Pressure needed for a chosen density in BaSrSeO (P4/mmm)

This search uses SevenNet-l3i5 in SevenNet to find out at which pressure the density of BaSrSeO (P4/mmm) comes to 5.292 g/cm³, within 0.020 g/cm³. Runs can be done only at 0, 2, 4 and 6 GPa, and at no other settings.

The search opens with a run at 0 GPa. The result is 4.786 g/cm³.

The value so far is too low. Since pressure raises the density, the next run uses 2 GPa, which gives 4.972 g/cm³.

A straight line through the last two runs reaches the target at about 5.4 GPa. The nearest available setting is 6 GPa, which gives 5.285 g/cm³.

This is close enough to 5.292 g/cm³, and the search ends.

The table below lists every run described above, in the order in which it was made.

| pressure (GPa) | density (g/cm³) |
|---|---|
| 0 | 4.786 |
| 2 | 4.972 |
| 6 | 5.285 |